Using MACE-MPA-0+D3(BJ) in MACE, candidates from 11 crystals of four elements are calculated in turn to find a mean nearest-neighbour distance of 2.677 Å, within 0.040 Å. Candidates with their known mean atomic mass:

| candidate | structure | mean atomic mass (u) |
|---|---|---|
| ZrSiGe2O8 | Pm | 32.71 |
| CsAsH2O4 | P2_1/m | 34.23 |
| AlInSbP | R3m | 73.63 |
| LuYIn2O6 | I-42m | 58.95 |
| Cs2InAgF6 | Fm-3m | 60.25 |
| CuAuICl | Pmm2 | 105.72 |
| Hf2AlPt2Sb | I-42d | 149.31 |
| LaScAl2O6 | I-42m | 33.38 |
| Ga5InSe4S2 | Cm | 70.29 |
| AlB3PN3 | Pmm2 | 16.55 |
| HfSi2SnO8 | Imm2 | 40.11 |

Among crystals of four elements, a higher mean atomic mass has mostly gone with a larger mean nearest-neighbour distance in earlier results, so that guides which candidate to try.

Starting with HfSi2SnO8: 1.814 Å.

To raise the result, the next crystal has a higher mean atomic mass: CuAuICl, at 105.72 u. Its calculation gives 2.493 Å.

That is below the target, so the next candidate should have a higher mean atomic mass: Hf2AlPt2Sb, whose mean atomic mass is 149.31 u. It gives 2.663 Å.

Found after three runs: this crystal is within the tolerance of the target value.